For WMoTe2S2 (P-6m2), the question is which biaxial strain in the (0001) plane yields a volume per atom of 20.489 Å³, within 0.050 Å³. The answer is sought through MACE-MPA-0+D3(BJ) calculations performed with MACE. Calculations are available only at the following settings: -1.5, -0.75, 0, +0.75 and +1.5 %.

The first run, at 0 %, gives 20.786 Å³.

At this stage the result is too high. It is known that stretching a crystal usually gives it more volume. The search therefore moves to -0.75 %, where the value is 20.521 Å³.

The value is sufficiently close to the target of 20.489 Å³, and the search is complete after two runs.